# Searching crystals of three elements for a target formation energy

We screen 11 crystals of three elements for a formation energy of −1.543 eV/atom, with a tolerance of 0.090 eV/atom. Each calculation uses SevenNet-l3i5+D3(BJ) in SevenNet 0.13.0 and treats a single candidate. Each candidate is listed with its known mean atomic mass.

| candidate | mean atomic mass (u) |
|---|---|
| ScSbO4 (I-4) | 38 |
| AlGaO3 (Cmc2_1) | 29 |
| GaIn5As6 (Cm) | 91 |
| MgSnO2 (P4mm) | 44 |
| BiSbTe3 (P2/m) | 143 |
| CuBiCl4 (C2/m) | 69 |
| SnPbO2 (P4mm) | 89 |
| Si2GeO6 (C222) | 25 |
| Mg2In2O5 (C2/m) | 40 |
| Zr2SeS3 (P3m1) | 60 |
| Si3SnO8 (Pmm2) | 28 |

Previous results on crystals of three elements indicate that the formation energy is mostly higher where the mean atomic mass is higher. The search relies on this trend.

Mg2In2O5 is calculated first. The result is −2.074 eV/atom. The value lies below the target, so we move to a higher mean atomic mass. Zr2SeS3 has 60 u and gives −1.544 eV/atom. This lies within the tolerance, so this crystal is the one looked for.